This search seeks the strain along [110] under uniaxial stress at which the volume per atom of Ni3Pt (Cu3Au type) equals 11.732 Å³ within 0.010 Å³, computed with PBEsol in VASP 6.6.1. The accessible settings are restricted to -1.5, 0, +1.5 and +3 %.

Starting at -1.5 % gives 11.583 Å³. Because stretching a crystal usually gives it more volume, a value that is too low points to +1.5 %. It gives 11.725 Å³. This meets the target of 11.732 Å³ within tolerance, ending the search after two runs.